Tuning the refractive index at 589 nm of MgP4 (P2_1/c) by share of P replaced by As

At which share of P replaced by As does the refractive index at 589 nm of MgP4 (P2_1/c) come to 3.29? The answer is found by calculations with r2SCAN (shifted to the G0W0@r2SCAN gap) in VASP. A deviation of up to 0.03 is accepted. The available settings are limited to 0, 12.5, 50, 75 and 100 %.

The search starts at 12.5 %. The result is 3.38.

The target is lower than this result. A second point is needed to find the direction. At 0 %, the value is 3.29.

The result matches the target of 3.29 within the tolerance. No further runs are needed.